We look for the biaxial strain in the (0001) plane at which In2TeC (R3m) has a strain normal to the plane of -0.541 % (to within 0.100 %), using PBEsol in GPAW. Runs can be performed at -2, -1, +1 and +2 %, but not at any intermediate setting.

Our first run is at -2 % and gives 0.972 %. The result so far is too high. Since a crystal that is stretched in a plane usually gets thinner across it, we move to -1 %, which gives 0.486 %. A linear estimate from the last two results points to about +1.1 %, so we run at +1 % and obtain -0.486 %. This matches the target of -0.541 % within the tolerance, so the search ends.

The runs are gathered in the table that follows, in the order they were performed.

| strain (%) | normal strain (%) |
|---|---|
| -2 | 0.972 |
| -1 | 0.486 |
| 1 | -0.486 |